**Mg3HgO4 (Cmmm): volume per atom as a function of biaxial strain in the (100) plane**

A search was made for the biaxial strain in the (100) plane that brought the volume per atom of Mg3HgO4 (Cmmm) to 10.92 Å³, within 0.01 Å³, using calculations with PBE in VASP 6.6.1. No settings other than -2.25, -1.5, -0.75 and 0 % could be used for the runs.

A first calculation was carried out at -2.25 % and gave 10.83 Å³. The current value was too low, and because stretching a crystal usually gives it more volume, the search turned to the side this implied. At -0.75 % the result was 11.01 Å³. From a linear estimate based on the last two runs, the target was expected at about -1.50 %. The next run, at -1.5 %, gave 10.92 Å³. This value satisfied the tolerance set for the target, and the search finished after three runs in total.